## A search among crystals that contain silicon for a given bulk modulus

Calculations with LDA in VASP 6.6.1 are made one candidate at a time to find which of 15 crystals that contain silicon has a bulk modulus of 69 GPa, within 7 GPa. For each candidate, the volume per atom from previous calculations is given in the table below.

```
candidate	volume per atom (Å³)
TiTaSi2 (Pmmm)	14.58
HfSiO4 (Cmmm)	9.91
HfSiC2 (P3m1)	12.73
Si2Ge3C (I-4m2)	17.56
TiNbSi2 (Pmmm)	14.58
SiSn3C4 (P-43m)	14.08
SiSn (Pmma)	26.15
SnSiO4 (I4_1md)	9.81
Si2GeC (P-4m2)	14.77
Si2Ge3Sn (I-4m2)	23.24
NiRuSi2 (P2_1)	11.79
Si3SnC4 (P-43m)	11.40
CaCdSi2O6 (C2/c)	11.80
PtIrSi2 (Pmn2_1)	14.35
W2MoSi6 (C222)	13.16
```

The choice of candidates follows a trend seen in earlier results for crystals that contain silicon, where a larger volume per atom mostly goes with a lower bulk modulus. Candidate 1 is HfSiO4, and the result is 274 GPa. With the result too high, the search turns to a larger volume per atom. Si2Ge3Sn, with 23.24 Å³, gives 73 GPa. At 73 GPa, the result for Si2Ge3Sn meets the target. In total, two runs were made.